Picking out one of the crystals of space group Pmmm by its density of states near the Fermi level

Which of these 10 crystals of space group Pmmm has a density of states near the Fermi level of 0.374 states/eV per atom, within 0.030 states/eV per atom? We find out by calculating density of states near the Fermi level for one candidate after another with PBEsol in ABINIT 10.8.3.

We start from the mean atomic mass of each candidate, which is already known:

| candidate | mean atomic mass (u) |
|---|---|
| LiYZnP2 | 45 |
| LiYAuP2 | 71 |
| Hf3TiC4 | 79 |
| TaVW2 | 150 |
| HfTaSi2 | 104 |
| TiTaW2 | 149 |
| ZrTi3N4 | 36 |
| Al6PtIr2 | 82 |
| ZrTaSi2 | 82 |
| Ti3MoN4 | 37 |

For crystals of space group Pmmm, a higher mean atomic mass has mostly gone with a higher density of states near the Fermi level in earlier results, so that's a useful guide here.

We begin with Ti3MoN4 and get a density of states near the Fermi level of 0.497 states/eV per atom. Since the result is above the target, we pick ZrTi3N4 with its lower mean atomic mass of 36 u. That gives 0.385 states/eV per atom. This one meets the target of 0.374 states/eV per atom within the tolerance, which makes it the crystal we were after.